# Finding the strain along [110] under uniaxial stress that gives Ge (diamond) a chosen density

Let me now determine at which strain along [110] under uniaxial stress the density of Ge (diamond) equals 5.28 g/cm³ to within 0.01 g/cm³. I calculate it with PBEsol, running GPAW. I can only run the calculation at -3.6, -2.4, -1.2 and 0 %, so I will restrict the search to these settings.

To start, I take 0 % and get 5.24 g/cm³. The value so far is too low. Since stretching a crystal usually lowers its density, I move to -2.4 %, which gives 5.32 g/cm³.

If the value changed linearly, the target would be reached at about -1.2 %. The closest available setting is -1.2 %. It gives 5.28 g/cm³. That is within the tolerance, so I stop here.